# Screening crystals of four elements for a crystal with a given minimum direct gap

The question here is which of 12 crystals of four elements has a minimum direct gap of 2.525 eV, within 0.100 eV. The minimum direct gap is calculated with HSE06 in VASP 6.6.1, one candidate at a time. All structures were first relaxed with PBEsol and then used as they were.

For each candidate, the mean atomic mass is known in advance, as listed here.

```
candidate   structure  mean atomic mass (u)
BaZrSeO2       P4/mmm                 67.90
MgPb2Se2S      Cmc2_1                104.78
Cd2SeSO8         Amm2                 38.65
Sr2VInO6        Fm-3m                 43.70
Sr2NiPtO6       P-3m1                 52.50
Cs2SnBrCl5       I4mm                 71.30
MgTiBi2S6          R3                 68.25
K3NaTe2O6         P-3                 40.96
Ca2Hf2S3O3       Fmm2                 58.13
MgZnFeH6        F-43m                 16.84
BaLi3GaTe4      P-43m                 82.03
MgPbTeSe          R3m                109.52
```

The choice is guided by a trend seen in earlier results for crystals of four elements: a higher mean atomic mass mostly comes with a smaller minimum direct gap.

For MgZnFeH6, the first candidate, the result is 3.983 eV.

Being above the target, this points to a higher mean atomic mass, so we try Sr2NiPtO6 at 52.50 u. It yields 2.457 eV.

It matches the target of 2.525 eV, and the search stops with this crystal.